**Finding the pressure that gives CrPI (P-6m2) a target net spin moment per atom**

Goal: the pressure at which CrPI (P-6m2) has a net spin moment per atom of 0.812 μB, within 0.003 μB. Calculations with rev-vdW-DF2 in VASP. Only 0, 2, 4 and 8 GPa are available as settings.

At 8 GPa the result is 0.687 μB. Since the first run already sat at an end of the range and came out too low, the search can only move the other way. 2 GPa gives 0.804 μB. Still short of the target. Continuing to 0 GPa gives 0.811 μB. This lies within tolerance. No further runs are needed.